The task is to bring the in-plane stress of Ti4W5 (P-3m1) to −2.1 GPa, within 0.4 GPa, by changing the biaxial strain in the (10-10) plane. Each run is a PET-OMAD-S calculation in UPET 0.3.1. Only a fixed set of settings can be used. These are -2, -1, +1 and +2 %.

Our first calculation is at −2 %. It yields −4.2 GPa. So far the result is too low. Because more stretching needs more tensile stress, the next setting is −1 %. It gives −2.0 GPa.

This is close enough to −2.1 GPa. The search ends after two runs. An interpolation between the runs puts exactly −2.1 GPa at about −1.05 %.